# A worked example: biaxial strain in the (0001) plane and the mean nearest-neighbour distance of Cd2GeSnO6 (R3)

Here we search for one setting. What biaxial strain in the (0001) plane brings the mean nearest-neighbour distance of Cd2GeSnO6 (R3) to 2.033 Å? We accept any result within 0.001 Å. The runs use MACE 0.3.16 with MACE-MPA-0. Runs are possible at 0, +0.8, +1.6 and +2.4 %, and at no other setting.

Our starting point is +2.4 %. There the value is 2.041 Å. Physics tells us that stretching a crystal usually moves its atoms apart. The value is too high, so we step to +1.6 %. The result is 2.033 Å. That is within the tolerance, so the search ends.